## Density of WO3 (ReO3 type) as a function of strain along [001] under uniaxial stress

Aim: to find the strain along [001] under uniaxial stress at which the density of WO3 (ReO3 type) reaches 6.91 g/cm³, within 0.01 g/cm³. Method: vdW-DF-cx calculations in SIESTA. The protocol allows calculations at -4.5, -3, -1.5 and 0 % and at no intermediate or further settings.

Starting at -4.5 %, the calculation yields 7.20 g/cm³.

The current result is too high. It is known that stretching a crystal usually lowers its density, so the search moves to -3 %, where the value is 7.10 g/cm³.

Drawing a straight line through the two latest results puts the target near -0.2 %, so the next run is at 0 %. It gives 6.92 g/cm³.

The value is within the tolerance, which ends the search after three runs.

The table below records every run in the sequence in which it was made.

| strain (%) | density (g/cm³) |
|---|---|
| -4.5 | 7.20 |
| -3 | 7.10 |
| 0 | 6.92 |